### Selecting from crystals that contain carbon by shear modulus

Among 10 crystals that contain carbon, the search looks for a shear modulus of 50.1 GPa, within 5.0 GPa. Each candidate receives its own calculation with PBEsol in the unnamed code. Earlier calculations provide the formation energy of every candidate. The table shows these values.

```
candidate  structure  formation energy (eV/atom)
WSiC2            R3m                      0.2979
Ge3C           P-3m1                      0.5372
Nb2Si2C3      I4/mmm                      0.3468
Nb4CN         P2_1/m                     −0.7591
ZrV3C4         Pm-3m                     −0.4502
NbC        rock salt                     −0.6330
ZrHf3CN3        Amm2                     −1.7039
TiNbC2        P4/mmm                     −0.8093
HfTaNb2C4      I-4m2                     −0.7515
VMoC2           R-3m                     −0.2437
```

The search relies on a trend from earlier results for crystals that contain carbon: where the formation energy is higher, the shear modulus is mostly lower.

ZrV3C4 comes first and gives 195.5 GPa.

The value is too high, so Nb2Si2C3, with a higher formation energy of 0.3468 eV/atom, comes next and gives 104.7 GPa.

The result exceeds the target. The search moves to a higher formation energy and takes Ge3C (0.5372 eV/atom), which gives 47.7 GPa.

The crystal therefore fits the target, which ends the search.